# Search for a target density of states near the Fermi level among crystals that contain iron

To find which of 9 crystals that contain iron had a density of states near the Fermi level of 0.28 states/eV per atom (tolerance 0.02 states/eV per atom), I calculated the density of states near the Fermi level candidate by candidate using VASP 6.6.1 with r2SCAN. The crystal structures had been relaxed with LDA before these calculations.

Here is the mean atomic mass for each candidate, which was known beforehand.

| candidate | structure | mean atomic mass (u) |
|---|---|---|
| FeCoNiPt | P4mm | 92.14 |
| MnFeNi6 | P4/mmm | 57.87 |
| MnFe2NiB4 | Pm | 33.57 |
| Fe2Ni4SiGe | P4/mmm | 55.90 |
| Fe5Co3Pd2 | P4/mmm | 66.89 |
| Sc2HfFe | P4/mmm | 81.06 |
| BaFe2S4 | I4/m | 53.89 |
| FeNiB2 | Amm2 | 34.04 |
| FeW3 | R-3m | 151.84 |

For crystals that contain iron, a higher mean atomic mass had mostly gone with a higher density of states near the Fermi level in earlier results. I chose candidates with that in mind.

The first candidate was FeCoNiPt, and its density of states near the Fermi level came out as 0.69 states/eV per atom. Too high, so I moved to a lower mean atomic mass and tried MnFe2NiB4, whose mean atomic mass is 33.57 u. The result was 0.30 states/eV per atom. The result was within the tolerance, so the search among the crystals ended here after two runs.